Among 15 crystals that contain carbon, one with a minimum direct gap of 4.45 eV within 0.30 eV is sought. Candidates are calculated one after another using MS2 in GPAW 26.7.0. The calculations start from structures that had already been relaxed with r2SCAN.

Already known for all candidates is the mean atomic mass, shown in the table below.

| candidate | mean atomic mass (u) |
|---|---|
| SnC (zinc blende) | 65.4 |
| CuCSN (R3m) | 30.4 |
| Rb2CO3 (P6_3/mcm) | 38.5 |
| ZnCdC2O6 (R-3) | 29.8 |
| Si5SnC6 (P3m1) | 27.6 |
| CO2 (P6_222) | 14.7 |
| Si5GeC6 (P3m1) | 23.8 |
| Ge7C5 (R3) | 47.4 |
| HfSnC2 (P-4m2) | 80.3 |
| AgCSN (R3m) | 41.5 |
| AuCSN (R3m) | 63.8 |
| CO2 (P6_422) | 14.7 |
| LiCSN (R3m) | 16.3 |
| SiC5 (P3m1) | 14.7 |
| SiCO4 (P321) | 17.3 |

Earlier calculations on crystals that contain carbon indicate that mean atomic mass and minimum direct gap mostly move in opposite directions: a higher mean atomic mass usually accompanies a smaller minimum direct gap. The candidates are chosen accordingly.

Calculated first, SnC has a minimum direct gap of 0.74 eV.

Since the result is too low, ZnCdC2O6 is chosen next for its lower mean atomic mass (29.8 u). Its calculation yields 4.30 eV.

This crystal thus meets the target of 4.45 eV within the tolerance and ends the search after two runs.